Among 8 crystals of space group I4/mmm that contain hafnium, one with a basal-plane product of resistivity and mean free path of 15.6 ×10⁻¹⁶ Ω m², within 0.3 ×10⁻¹⁶ Ω m², was sought. Each candidate was calculated in turn with PBEsol in the unnamed plane-wave code. Earlier calculations had already given the Fermi velocity of every candidate. These values are listed below.

| candidate | mean Fermi velocity (×10⁵ m/s) |
|---|---|
| HfF2 | 3.7 |
| Hf2Pd | 4.9 |
| HfCd3 | 4.5 |
| Hf2Au | 4.9 |
| LiHf2 | 4.2 |
| HfAl2 | 5.7 |
| HfAu2 | 3.0 |
| HfAl3 | 6.4 |

The candidates were ordered using earlier results for crystals of space group I4/mmm that contain hafnium: in those, a higher Fermi velocity mostly meant a smaller basal-plane product of resistivity and mean free path.

1. The first candidate was HfAl2, with a basal-plane product of resistivity and mean free path of 11.4 ×10⁻¹⁶ Ω m².
2. Too low, so the search moved to a lower Fermi velocity, choosing HfCd3 at 4.5 ×10⁵ m/s. It gave 13.0 ×10⁻¹⁶ Ω m².
3. The value was below the target. A lower Fermi velocity was needed, and HfF2, at 3.7 ×10⁵ m/s, gave 23.1 ×10⁻¹⁶ Ω m².
4. By a straight line through the last two points, the target lay at a Fermi velocity of about 4.3 ×10⁵ m/s. Among the remaining candidates LiHf2 was nearest (4.2 ×10⁵ m/s) and gave 15.7 ×10⁻¹⁶ Ω m².

This one fell within the tolerance and was taken as the result of the search for 15.6 ×10⁻¹⁶ Ω m².